**The mean nearest-neighbour distance of crystals that contain oxygen and the search for a match**

We want a crystal with a mean nearest-neighbour distance of 1.85 Å, to within 0.02 Å, from a list of 8 crystals that contain oxygen. The calculations, with PBEsol in VASP, go one candidate at a time.

The mean atomic mass of every candidate is already known and is listed in the table below.

```json
[
  {"candidate": "Ta2PdO6", "structure": "P4_2/mnm", "mean atomic mass (u)": 63},
  {"candidate": "InAg5PO6", "structure": "P312", "mean atomic mass (u)": 60},
  {"candidate": "Li2FeSiO4", "structure": "I-42m", "mean atomic mass (u)": 20},
  {"candidate": "RbK2TaO8", "structure": "I-4", "mean atomic mass (u)": 39},
  {"candidate": "LiMnPO4", "structure": "P-42_1m", "mean atomic mass (u)": 22},
  {"candidate": "ZrNb2Pb3O9", "structure": "Cmmm", "mean atomic mass (u)": 70},
  {"candidate": "Sr2TaBiO6", "structure": "P4/mmm", "mean atomic mass (u)": 66},
  {"candidate": "W2MoS3O6", "structure": "Cmmm", "mean atomic mass (u)": 55}
]
```

The choice of candidates is guided by what earlier results show for crystals that contain oxygen: a higher mean atomic mass usually comes with a larger mean nearest-neighbour distance.

The calculation for InAg5PO6, the first candidate, gives 1.99 Å. This is too high, so the next candidate should have a lower mean atomic mass: RbK2TaO8, with 39 u. It gives 1.85 Å. The target of 1.85 Å has now been reached closely enough, and this crystal ends the search after two runs.